Which of 9 crystals of space group Pnma has a density of 8.37 g/cm³, within 0.20 g/cm³? To find out, the density is calculated with PBEsol in VASP 6.6.1 for one candidate at a time. Already available for all candidates is the mean atomic mass, listed in the following table.

| candidate | mean atomic mass (u) |
|---|---|
| HfNiSi | 88.4 |
| PtGe | 133.9 |
| TiIrSi | 89.4 |
| Ru2Si | 76.7 |
| NbPdSi | 75.8 |
| LiHgTe | 111.7 |
| HfPtSi | 133.9 |
| HfMoSi | 100.8 |
| HfPdSi | 104.3 |

In the search that follows, one guide is the trend seen earlier for crystals of space group Pnma: where the mean atomic mass is higher, the density is mostly higher as well.

The first candidate is HfMoSi, whose density comes out at 10.36 g/cm³. This is too high, so a crystal with a lower mean atomic mass comes next: Ru2Si, with 76.7 u. It gives 9.91 g/cm³. With the last value too high, NbPdSi is taken next, as its mean atomic mass (75.8 u) is lower. The calculation yields 8.50 g/cm³. This crystal is the one sought, and the search ends after three runs.